For GaAlN2 (P3m1), I determine with PBEsol calculations in VASP 6.6.1 the strain along [11-20] under uniaxial stress at which the volume per atom comes to 11.027 Å³ within 0.008 Å³. I could only run calculations at -1, 0, +1 and +2 %, so the answer is restricted to these settings.

At 0 %, the first calculation yields 10.920 Å³. At this point my result was too low. It is known that stretching a crystal usually gives it more volume, so the next setting I chose was +2 %, and it yielded 11.026 Å³. The result agrees with 11.027 Å³ within the tolerance, which concluded the search. In total I made two runs.